Calculations at the HSE06@PBE level in GPAW are used here to find, one by one, which of 11 crystals of space group P-43m that contain sulfur has a minimum direct gap of 1.85 eV, within 0.07 eV. Before these calculations, all structures were relaxed with PBE.

The mean atomic mass is already known for each candidate and is listed below.

```
candidate   mean atomic mass (u)
Cd4Se3S                    89.83
MgZn3S4                    43.59
KLi4Ag3S4                  43.23
Be4Se3S                    38.13
Zr3HfS8                    59.05
Mg3CdS4                    39.20
NaLi4Ag3S4                 41.88
Cs4SnS4                    86.51
Zn4S3O                     46.71
Cd4SeS3                    78.10
Li4InAg3S4                 49.54
```

For crystals of space group P-43m that contain sulfur, earlier results indicate that minimum direct gap mostly falls where mean atomic mass is higher. The search uses this to pick candidates.

The search begins with Cd4Se3S, which gives 1.39 eV.

Since the result is too low, Cd4SeS3 is chosen next for its lower mean atomic mass of 78.10 u, and it gives 1.69 eV.

The value lies below the target. A candidate with a lower mean atomic mass is needed. Zr3HfS8, at 59.05 u, gives 2.10 eV.

After three runs, the search has not found the wanted crystal. The results so far, together with the rule that guided the search, place its mean atomic mass between 59.05 u and 78.10 u, yet none of the untried candidates falls in that range. The closest result came from Cd4SeS3, with 1.69 eV.